Using r2SCAN in the unnamed code, we calculate the density of B3Sb2P (P3m1) at several values of the biaxial strain in the (0001) plane until it reaches 5.380 g/cm³, within 0.020 g/cm³. Here the available settings are -1, 0, +1 and +2 %, and results exist for no others.

The first run, at 0 %, gives 5.335 g/cm³. The result up to now is too low. It is known that stretching a crystal usually lowers its density, so the setting should be changed in that sense, and we therefore try -1 %, obtaining 5.430 g/cm³. Since no further setting lies between -1 % and 0 %, and neither of their results is within the tolerance of the target, no setting satisfies the condition. The closest is 0 %, which gives 5.335 g/cm³. Linear interpolation between the two results suggests that 5.380 g/cm³ would be met at about -0.5 %.